**Screening crystals of space group P3m1 that contain oxygen for a target volume per atom**

One candidate at a time, PBE runs in the unnamed code look for a crystal among 11 crystals of space group P3m1 that contain oxygen with a volume per atom of 21.1 Å³, within 0.4 Å³.

The mean atomic mass of each candidate is already known:

| candidate | mean atomic mass (u) |
|---|---|
| LuAg3O3 | 78.1 |
| Ga3InO3 | 53.1 |
| Be3Cd2O3 | 37.5 |
| Al3BiO3 | 48.3 |
| ZnTl2O2 | 101.2 |
| Al6O | 25.4 |
| Mg3Zn2O3 | 31.5 |
| MgZn4O | 50.3 |
| In3O | 90.1 |
| ZnBe2O3 | 21.9 |
| LaY3O6 | 50.2 |

The choice is guided by earlier results for crystals of space group P3m1 that contain oxygen: a higher mean atomic mass has mostly come with a larger volume per atom.

Be3Cd2O3 comes first. Its volume per atom is 14.6 Å³.

The result is too low. Next comes LuAg3O3, whose mean atomic mass is higher (78.1 u). It gives 16.4 Å³.

To go up, the next choice is ZnTl2O2, whose mean atomic mass of 101.2 u is higher. It gives 21.3 Å³.

This crystal fits the target, so the search stops here.